Here we have 10 crystals that contain boron, and we want the one whose band gap is 1.746 eV, give or take 0.100 eV. The band gap of each candidate gets calculated with r2SCAN in GPAW, one after the other. For the structures, we used ones already relaxed with rev-vdW-DF2, a separate method from the one used here.

Each candidate comes with a known mean atomic mass:

<table>
<tr><th>candidate</th><th>mean atomic mass (u)</th></tr>
<tr><td>GaBSb2 (P-6m2)</td><td>81.0</td></tr>
<tr><td>BSbN2 (P-3m1)</td><td>40.1</td></tr>
<tr><td>ScBN2 (P-6m2)</td><td>20.9</td></tr>
<tr><td>AlBN2 (P-62m)</td><td>16.5</td></tr>
<tr><td>B6AsN5 (R32)</td><td>17.5</td></tr>
<tr><td>AlB2N3 (Fmm2)</td><td>15.1</td></tr>
<tr><td>BSb (P6_3/mmc)</td><td>66.3</td></tr>
<tr><td>BAs (P6_3/mmc)</td><td>42.9</td></tr>
<tr><td>BN (zinc blende)</td><td>12.4</td></tr>
<tr><td>BAs (P-6m2)</td><td>42.9</td></tr>
</table>

We can lean on earlier results here. For crystals that contain boron, a higher mean atomic mass mostly comes with a smaller band gap.

1. Starting with BN, we get a band gap of 4.995 eV.
2. The result exceeds the target, and the search turns to a higher mean atomic mass. The choice is BAs (P6_3/mmc), at 42.9 u, which yields 0.000 eV.
3. Drawing a straight line through these two points, the target falls near a mean atomic mass of 32.2 u. Closest among the remaining crystals is BSbN2 (40.1 u), which gives 1.683 eV.

So this is the crystal we were looking for.